Calculations with HSE06 in VASP 6.6.1 are used to find at which biaxial strain in the (0001) plane the minimum direct gap of ZnS (P6_3mc) comes to 3.12 eV, within 0.02 eV. Structural relaxation preceded these calculations and was done with PBEsol. Runs could be performed at 0, +1.2, +2.4 and +3.6 % and at no other settings.

At 0 %, the first run yields 3.51 eV. With the first run placed at the extreme end of the range and its result too high, the search could only move in one direction. +1.2 % was therefore tried next, giving 3.41 eV. Going further in the same direction, a run at +2.4 % gives 3.27 eV. By a linear estimate from the last two runs, the target lies at about +3.7 %. At +3.6 %, the nearest setting available, the value is 3.13 eV. That result is within the tolerance, and no further runs were needed.